At which biaxial strain in its plane does the electron affinity of MoO3 (single layer) reach 6.418 eV, within 0.020 eV? Calculations with revPBE in ABINIT 10.8.3 answer this. A word on the structures: they were relaxed with PBE before the calculations reported here. We are restricted to the settings -1.6, -0.8, 0, +0.8 and +1.6 %, since these are the only ones for which calculations can be run.

At −0.8 %, the starting point, the result is 6.582 eV.

Since the value is too high and a single run gives no direction, a further run follows at −1.6 %. It gives 6.669 eV.

Drawing a straight line through the last two results, we expect the target at about +0.71 %. The closest setting we can use is +0.8 %. It gives 6.420 eV.

This is close enough to the target, and no further run is needed.